Pressure and the lattice parameter a of SrZrTi2O6 (P4/mmm)

We seek the pressure at which SrZrTi2O6 (P4/mmm) has a lattice parameter a of 3.806 Å, within 0.004 Å. The answer comes from PBEsol calculations in VASP. Only the settings 0, 4, 8 and 12 GPa are available for runs.

We start at 12 GPa. The result is 3.786 Å. A value that is too low calls for a change of setting. Since pressure usually shortens the lattice parameters, the change went toward 4 GPa. This gave 3.833 Å.

The last two runs define a straight line. It meets the target near 8.6 GPa. The nearest setting we can use is 8 GPa, which gives 3.809 Å. This is close enough to the target of 3.806 Å. The search stops here.